Which of 10 crystals of space group I-4 has an effective hole mass of 0.54 mₑ, within 0.02 mₑ? To answer this, PBEsol calculations in VASP were run for one candidate at a time.

The table below records the minimum direct gap of each candidate, taken from earlier calculations.

| candidate | minimum direct gap (eV) |
|---|---|
| Zn2SiSnAs4 | 0.5 |
| Zr2HfSnS8 | 1.1 |
| LiSiBSe4 | 2.6 |
| Zn2SiSnP4 | 1.4 |
| AlInCu2Te4 | 0.5 |
| In5SbP4 | 0.3 |
| GaIn4P5 | 0.8 |
| ZnAl2Se4 | 2.2 |
| LiZnPTe4 | 1.1 |
| Al2CdTe4 | 1.7 |

Earlier data on crystals of space group I-4 linked a larger minimum direct gap with a larger effective hole mass in most cases. This relation, limited to crystals of space group I-4, directed the search.

1. First, Al2CdTe4 was calculated. Its effective hole mass came out as 0.28 mₑ.
2. Below target, so the search moved to a larger minimum direct gap: LiSiBSe4 (2.6 eV) gave 0.54 mₑ.

This crystal met the target, so the search stopped here.